## Tuning the band gap of WMo3Te8 (Imm2) by pressure

Here we look for the pressure at which the band gap of WMo3Te8 (Imm2) equals 1.08 eV, within 0.02 eV, based on HSEsol calculations in VASP 6.6.1. All calculations start from structures that had already been relaxed with r2SCAN+rVV10. Runs are available only at the following settings: 0, 1.5, 3, 4.5 and 6 GPa.

The search starts at 0 GPa, which gives 1.20 eV. Since the first value, taken at one end of the available settings, was too high, the remaining candidates all lie on a single side. Next comes 3 GPa, and it gives 0.98 eV. The last two runs, joined by a straight line, give an estimate of about 1.6 GPa. The next run therefore goes to 1.5 GPa, the nearest available setting, giving 1.07 eV. That is within the tolerance of the target, so the search ends after three runs in total.